Finding a suitable mean nearest-neighbour distance among crystals of two elements

Which of 12 crystals of two elements has a mean nearest-neighbour distance of 2.143 Å, within 0.030 Å? To answer this, we calculate the mean nearest-neighbour distance with MS-PBEl in VASP, one candidate at a time. Each candidate's mean atomic mass is known in advance. The values are as follows.

| candidate | structure | mean atomic mass (u) |
|---|---|---|
| AlCu4 | I4/m | 56.2 |
| AlPd4 | I4/m | 90.5 |
| In2O3 | R-3c | 55.5 |
| Al2Ni | antifluorite | 37.6 |
| Ir3Si2 | P-3m1 | 126.6 |
| Cd2Si | antifluorite | 84.3 |
| VMo3 | Fm-3m | 84.7 |
| Pd3Si2 | P-3m1 | 75.1 |
| AlPt | CsCl type | 111.0 |
| BAs | zinc blende | 42.9 |
| MoO2 | P4_2/mnm | 42.6 |
| VW | Cmmm | 117.4 |

In earlier results for crystals of two elements, the mean atomic mass and the mean nearest-neighbour distance have mostly risen together, so that a higher mean atomic mass usually means a larger mean nearest-neighbour distance. We follow this pattern when choosing the next candidate. The first candidate is MoO2, with a mean nearest-neighbour distance of 2.009 Å. Below the target: a higher mean atomic mass is needed, and AlCu4, at 56.2 u, gives 2.559 Å. A linear estimate from the two most recent results suggests a mean atomic mass of roughly 45.9 u. The closest candidate left is BAs, at 42.9 u, which yields 2.081 Å. That is too low, so the next candidate should have a higher mean atomic mass: In2O3, at 55.5 u. It gives 2.152 Å. With this result the search ends: this crystal is the one that was looked for.